For CeTl3F6 (Fm-3m), the aim is to find the pressure at which the lattice parameter a comes to 9.7977 Å within 0.0100 Å. Calculations with SevenNet-l3i5, carried out in SevenNet, settle the matter. Runs are possible at no settings other than 0, 0.5, 1, 1.5 and 2 GPa, so the question can be answered only to within the spacing of this set.

At 0 GPa, the starting point, the result is 9.8263 Å.

It is known that pressure usually shortens the lattice parameters. With the current value too high, this fixes the side on which the search must continue, and the run with 0.5 GPa returned 9.7766 Å. With 0 GPa and 0.5 GPa adjacent among the available settings and their results lying on opposite sides of 9.7977 Å, no setting remains that could satisfy the tolerance. The nearest result, 9.7766 Å, comes from 0.5 GPa. A linear estimate between the two suggests that the target would be met at about 0.29 GPa.